On the choice of strain along [0001] under uniaxial stress that gives Co3Rh (P-6m2) a desired Fermi velocity

We ask what strain along [0001] under uniaxial stress brings the Fermi velocity of Co3Rh (P-6m2) to 2.798 ×10⁵ m/s, allowing a deviation of 0.008 ×10⁵ m/s. The answer is sought through calculations with PBEsol in GPAW with local orbitals. The search is confined to the settings -1, -0.5, 0, +0.5 and +1 %, since these are the only ones at which a run can be made.

The search opens with a run at 0 %, which gives 2.812 ×10⁵ m/s. The result exceeds the target. With only one run it is not yet known which way the setting should change, so a second run follows at +0.5 %, and it yields 2.847 ×10⁵ m/s.

As the result has moved away from the target, the search turns back to -0.5 %, on the other side, where the result is 2.774 ×10⁵ m/s. Between -0.5 % and 0 % there is no further setting to try, and neither of them brings the result within the tolerance of the target. The closest approach is that of 0 %, which gives 2.812 ×10⁵ m/s. If the result varied linearly between the two, it would reach 2.798 ×10⁵ m/s at about -0.18 %.